Calculations with r2SCAN in VASP 6.6.1 were used to find the share of Si replaced by Al at which HfTi3Si4 (Pm) has a lattice parameter c of 6.627 Å, within 0.004 Å. Calculations are available only at 0, 6.25, 12.5 and 25 %.

The starting point was 0 %, which gave 6.614 Å.

The search began at an extreme setting. That run gave a value below the target. All remaining candidates therefore lie on one side. The next run, at 12.5 %, gives 6.635 Å.

The last two runs define a straight line that meets the target at roughly 7.7 %. The nearest setting we could use was 6.25 %, and it gave 6.626 Å.

This lies within the tolerance of the target value. No further runs are needed.

The runs described in this section are listed below in the order of execution.

| share replaced (%) | c (Å) |
|---|---|
| 0 | 6.614 |
| 12.5 | 6.635 |
| 6.25 | 6.626 |